# Search among crystals of space group R3m for a given elastic constant C11

Goal: which of 13 crystals of space group R3m has an elastic constant C11 of 173.74 GPa, within 4.00 GPa? Elastic constant C11 calculated one candidate at a time, with LDA in CP2K.

The table lists the volume per atom for each candidate. These values come from earlier calculations.

| candidate | volume per atom (Å³) |
|---|---|
| Hg2TeS | 29.186 |
| SbAsTe2Se | 27.385 |
| ZnCdSeS | 22.892 |
| GaSbTe3 | 28.387 |
| Cd4HgTe5 | 33.629 |
| MoTeSe | 22.005 |
| SiSnSb2 | 33.571 |
| Al2SeS | 22.334 |
| Ga4TeSe2S | 24.160 |
| AlGaSbAs | 25.257 |
| InPO3 | 11.380 |
| Ge4TeSe3 | 22.744 |
| In2SeS | 26.625 |

Earlier results on crystals of space group R3m: as the volume per atom rises, the elastic constant C11 mostly falls. A larger volume per atom usually means a lower elastic constant C11. This guides which candidate to try.

1. Began with SbAsTe2Se, which gives 101.36 GPa.
2. This is below the target, so a crystal with a smaller volume per atom is next: InPO3, with 11.380 Å³. It gives 173.35 GPa.

This is the crystal we were looking for. The search ends.